**Finding a crystal with a target volume per atom among crystals of space group Cm**

Among 14 crystals of space group Cm, I look for a volume per atom of 13.46 Å³ within 0.60 Å³. Each candidate is calculated in turn with PBE in VASP.

The mean atomic mass is already known for every candidate and is listed below.

```
candidate      mean atomic mass (u)
Ba3Ti2SnO9                    51.36
La2Al6AuPt                    83.18
MgBeO2                        16.33
Zr4Ti2NbMoSi8                 54.64
Ni3Au2Sb2                    116.22
Si7Ge2Sn2C                    49.27
MgZn5O6                       37.27
Cd3HgS4                       83.26
ScIn3O6                       48.54
Si5Ge2Sn                      50.55
GaIn2SbN4                     59.64
Mg3ZnCd2Se3S3                 58.02
Zr2HfTiSi8                    52.79
Sc4AlInSb6                    87.68
```

I guide the selection by a trend seen in earlier results for crystals of space group Cm: a higher mean atomic mass mostly comes with a larger volume per atom.

I start with Zr2HfTiSi8, whose volume per atom comes out as 16.14 Å³. Too high. A crystal with a lower mean atomic mass comes next, namely ScIn3O6 at 48.54 u, which gives 13.41 Å³. I therefore take this crystal as the one I was looking for, since its result meets the target within the tolerance. In total I made two runs.